Which of 9 crystals that contain silicon has an effective hole mass of 2.21 mₑ, within 0.08 mₑ? Runs with PBE in CP2K test one candidate at a time.

The band gap of every candidate is known from earlier calculations:

| candidate | structure | band gap (eV) |
|---|---|---|
| In2SiGeO7 | Pm | 1.58 |
| TaSi2AsO8 | I-4m2 | 2.30 |
| HfSi2GeO8 | Cmm2 | 2.26 |
| TiSi2C3 | I-4m2 | 0.94 |
| SiGe3O8 | P3 | 3.34 |
| CdSi2SnO7 | C2 | 2.41 |
| HfSi4PbN8 | P1 | 0.99 |
| Si4Ge5Sn | I-4m2 | 0.36 |
| YAlSi2O7 | C2 | 4.79 |

For crystals that contain silicon, earlier results link band gap and effective hole mass. A larger band gap mostly comes with a larger effective hole mass. The choice below follows this.

The search starts with HfSi4PbN8. Result: 1.23 mₑ. This is too low. The next choice is HfSi2GeO8, whose band gap is larger, at 2.26 eV. It gives 1.75 mₑ. A linear estimate places the target near a band gap of 3.38 eV. The next candidate is SiGe3O8 (3.34 eV), the closest of those remaining, with a result of 2.24 mₑ. The result is within the tolerance. This crystal is the answer. The search took three runs.